The biaxial strain in the (001) plane is sought at which Si4GeC5 (I-4m2) has a density of 3.455 g/cm³ within 0.005 g/cm³. Each run is a GFN1-xTB calculation in tblite 0.8.0. Calculations are available only at 0, +0.8, +1.6 and +2.4 %.

At 0 %, the first result is 3.550 g/cm³.
The value so far is too high. Since stretching a crystal usually lowers its density, the next setting is +0.8 %, which gives 3.518 g/cm³.
A linear estimate from the last two runs puts the target near +2.37 %. The closest setting available is +2.4 %, which gives 3.456 g/cm³.
This meets the target within the tolerance, and no further runs are needed.